# Search for the share of Co replaced by Ir that gives GaCo (CsCl type) a target Debye temperature

Target: a Debye temperature of 281.4 K for GaCo (CsCl type), within 2.0 K, reached by adjusting the share of Co replaced by Ir. Each run is a PBEsol calculation in VASP. Calculations are possible at 0, 50, 75 and 100 % and at no other setting.

At 0 %, the first result is 426.2 K.

An extreme setting was used first and produced a result above the target. Only one side of the range is left to search. 75 % gave 282.1 K. The target is reached within the tolerance, and the search is stopped.